The target is a band gap of 0.76 eV for TiSi4C5 (R3m), within 0.02 eV, and the variable to adjust is the biaxial strain in the (0001) plane. Each run was a calculation with PBEsol in Quantum ESPRESSO. In practice, runs were possible at the following settings and no others: -2, -1, 0, +1 and +2 %.

The first run, at 0 %, gives 0.90 eV.

As the value is too high and the right direction is not yet known, the next run was at +1 %. It gives 0.98 eV.

A linear estimate from the last two runs puts the target at roughly -1.8 %, so the next run was at -2 %, the closest setting available. It gives 0.70 eV.

A straight line through the last two runs reaches the target at about -1.4 %. The nearest available setting is -1 %, which gives 0.81 eV.

None of the available settings met the tolerance. The target, 0.76 eV, lies between the results for -2 % and -1 %, two neighbouring settings, and -1 % comes closest with 0.81 eV. Drawing a straight line between the two results gives an estimate of about -1.5 % for the target.